### Selecting from crystals of space group P4/mmm that contain carbon on the basis of elastic constant C11

Among 11 crystals of space group P4/mmm that contain carbon, we seek one with an elastic constant C11 of 437 GPa to within 10 GPa, calculating the elastic constant C11 with PBEsol in the unnamed plane-wave code for one candidate at a time. The formation energy of each candidate, known from earlier calculations, is listed below.

| candidate | formation energy (eV/atom) |
|---|---|
| HfTiC2 | −0.9005 |
| Mn6AlCuC2 | −0.0807 |
| ZrCrCN | −0.6984 |
| TiCo6AgC2 | −0.0890 |
| TiTa2VC4 | −0.7092 |
| HfVSiC | 0.1514 |
| Ta3NbC4 | −0.6753 |
| HfCrCN | −0.7491 |
| TiCrCN | −0.8368 |
| ZrTaC2 | −0.8179 |
| ZrAlSiC | 0.2405 |

In the case of crystals of space group P4/mmm that contain carbon, earlier work shows that a higher formation energy is largely associated with a lower elastic constant C11, and the search is steered accordingly.

TiCrCN is calculated first and gives 474 GPa. The result is above the target, so TiTa2VC4, with a higher formation energy of −0.7092 eV/atom, is calculated next and gives 718 GPa. The calculation for TiTa2VC4 runs against the rule of thumb, moving away from the target, so the formation energy cannot be the only guide. We continue with the remaining candidates. Since the result lies above the target, the next candidate should have a higher formation energy. The choice is HfVSiC (0.1514 eV/atom), giving 255 GPa. A linear estimate from the last two results suggests that the target corresponds to a formation energy near −0.1869 eV/atom. The nearest remaining candidate is TiCo6AgC2, with −0.0890 eV/atom, which yields 460 GPa. Joining the two most recent results with a straight line indicates a formation energy of roughly −0.0620 eV/atom. Mn6AlCuC2, at −0.0807 eV/atom, is the closest remaining choice and returns 443 GPa. As this matches the target within the tolerance, the crystal sought has been found and the search terminates.